Exercise: finding a wanted longitudinal speed of sound among crystals that contain silicon

The task is to find, among 14 crystals that contain silicon, a crystal with a longitudinal speed of sound of 6.3 km/s, within 0.2 km/s. The longitudinal speed of sound is computed for one candidate after another, using PET-OMat-S in UPET.

For each candidate, the volume per atom is known from earlier work. We list them here.

| candidate | structure | volume per atom (Å³) |
|---|---|---|
| TiSi2C3 | P3m1 | 11.431 |
| ZrV3Si4 | Pm | 14.388 |
| PdRuSi2 | Pmn2_1 | 14.195 |
| WSiGe | P4/nmm | 14.567 |
| HfWSi2Ge2 | C2 | 15.669 |
| HfTaSi | P3_212 | 17.782 |
| Rb2SiF6 | Fm-3m | 17.692 |
| NbW2Si6 | C222 | 13.984 |
| TiTaSi2Ge2 | F222 | 15.398 |
| MoSiGe | I4mm | 14.447 |
| Pt3IrSi4 | Pm | 15.067 |
| SiGe4Sn5 | Cm | 29.363 |
| ScZnSi | P-6m2 | 16.950 |
| Si5PbC6 | P31m | 11.574 |

Earlier results for crystals that contain silicon show a trend. Those with a larger volume per atom mostly have a lower longitudinal speed of sound. We use this to guide the choice.

We start with HfTaSi. The calculation gives 4.6 km/s.

This is too low. So we choose a crystal with a smaller volume per atom: NbW2Si6, with 13.984 Å³. It gives 6.8 km/s.

From the last two points, a straight line predicts a volume per atom of roughly 14.847 Å³. The nearest remaining crystal is Pt3IrSi4, with 15.067 Å³. It yields 4.9 km/s.

A linear estimate from the last two results suggests a volume per atom of about 14.269 Å³. Among those left, PdRuSi2 is nearest, at 14.195 Å³. Its result is 6.4 km/s.

The result agrees with the target 6.3 km/s within the tolerance. The search ends with this crystal after four runs.